The target is a Young's modulus of 112 GPa, within 10 GPa. There are 12 crystals that contain carbon to choose from. Candidates are calculated one by one, using PET-OMAD-S in UPET.

The formation energy of every candidate is known from earlier calculations. Here they are.

| candidate | formation energy (eV/atom) |
|---|---|
| NbAlC2 (P6_3mc) | 0.12 |
| HfGeSnC (P3m1) | 0.40 |
| SiGe2Sn3C6 (Cm) | 0.56 |
| Hf4CN3 (C2/m) | -1.76 |
| Ge9Sn4C3 (P3m1) | 0.46 |
| Hf4CN2 (Cmme) | -1.45 |
| Ti6C5 (C2/m) | -0.94 |
| Zr3Hf2C2N3 (Immm) | -1.62 |
| Ti4CN3 (Pm-3m) | -1.74 |
| TaNb3Si2C6 (P3m1) | 0.04 |
| Ta2Nb3WC6 (C2/m) | -0.52 |
| V2W2B3C (Cm) | -0.50 |

For crystals that contain carbon, earlier results link two properties. When the formation energy is higher, the Young's modulus is mostly lower. The search follows this trend.

First comes Ge9Sn4C3. Its result is 93 GPa.

The value is too low. The next crystal, HfGeSnC, has a lower formation energy: 0.40 eV/atom. It gives 109 GPa.

This crystal meets the target of 112 GPa. The search is complete.